At which share of As replaced by Sb does the band gap of Al7As4P3 (C2) come to 1.522 eV, within 0.020 eV? Calculations with PBE in GPAW 26.7.0 are used to answer this. Calculations are available only at the following settings: 0, 25, 50, 75 and 100 %.

Starting at 50 %, the calculation returns 1.316 eV. The value is too low. One run does not indicate the direction, so a second run follows at 25 %, giving 1.381 eV.

The last step went in the right direction but not far enough. The next run, further on at 0 %, gives 1.511 eV. This meets the target within the tolerance. In total, three runs were needed.